The aim is to find, by calculation with WC in SIESTA, the biaxial strain in the (100) plane for which the volume per atom of NbO2 (C2/m) equals 13.419 Å³ within 0.002 Å³. Calculations are available at -1.2, 0, +1.2 and +2.4 % and at no other settings.

A first calculation is made at 0 % and returns 13.414 Å³.

The value so far is too low. Since stretching a crystal usually gives it more volume, the next setting is +1.2 %, which gives 13.422 Å³. Between 0 % and +1.2 %, two adjacent settings, the target of 13.419 Å³ is passed, but both results miss it by more than the tolerance. Of these, +1.2 % comes nearest, at 13.422 Å³. Linear interpolation places the target at about +0.8 %.